Which of 10 crystals of four elements has a band gap of 1.218 eV, within 0.080 eV? The band gap is calculated for one candidate at a time, with r2SCAN in GPAW. Values of the formation energy from earlier calculations are given below for all candidates.

| candidate | structure | formation energy (eV/atom) |
|---|---|---|
| TaNbVN3 | Amm2 | -1.277 |
| LaTaPb2O6 | Fm-3m | -2.357 |
| V4WMoO16 | C2 | -2.313 |
| TiTaNbAl5 | P4/mmm | -0.388 |
| Al2GaInS6 | P-6m2 | -0.724 |
| Zr2HfTiS8 | C2/m | -1.742 |
| YNi2B2C | I4/mmm | -0.586 |
| Ti3NbSi2Ge2 | Pmm2 | -0.409 |
| Lu4Cu4Se7S | Imm2 | -1.196 |
| HfW2SnO10 | Pm | -2.357 |

For crystals of four elements, earlier results indicate that the band gap mostly falls as the formation energy rises. Candidates were therefore chosen on this basis.

1. For the first candidate, YNi2B2C, a value of 0.000 eV is found.
2. With the result too low, Zr2HfTiS8 is taken next, as its formation energy of -1.742 eV/atom is lower. It gives 0.400 eV.
3. The last value lies below the target. Moving to a lower formation energy, LaTaPb2O6 (-2.357 eV/atom) is calculated, and 2.048 eV is obtained.
4. The last value lies above the target. Moving to a higher formation energy, V4WMoO16 (-2.313 eV/atom) is calculated, and 1.186 eV is obtained.

The target 1.218 eV is thereby met, so this crystal was taken as the one looked for.